# A target mean nearest-neighbour distance among crystals of space group Pmn2_1

The target is a mean nearest-neighbour distance of 2.35 Å, with a tolerance of 0.02 Å, and the candidates are 8 crystals of space group Pmn2_1. Their mean nearest-neighbour distance is calculated one by one with PET-OMAD-S in UPET. The known values of the mean atomic mass for the candidates are collected in the following table.

| candidate | mean atomic mass (u) |
|---|---|
| NiIrSi2 | 76.77 |
| LiCuBr2 | 57.57 |
| HfMoO5 | 50.63 |
| Ir2SiGe | 121.29 |
| VWC | 82.26 |
| HfTi3N2 | 58.35 |
| Li3SbO4 | 25.82 |
| ScAlN2 | 24.99 |

Earlier results for crystals of space group Pmn2_1 indicate that a higher mean atomic mass mostly goes together with a larger mean nearest-neighbour distance. The choice of candidates was based on this.

1. As a starting point, HfTi3N2 is calculated, giving a mean nearest-neighbour distance of 2.09 Å.
2. This is too low, so a crystal with a higher mean atomic mass is tried next: NiIrSi2, whose mean atomic mass is 76.77 u. It gives 2.35 Å.

With this result the search is complete: this crystal is the one that was looked for, and it took two runs to find it.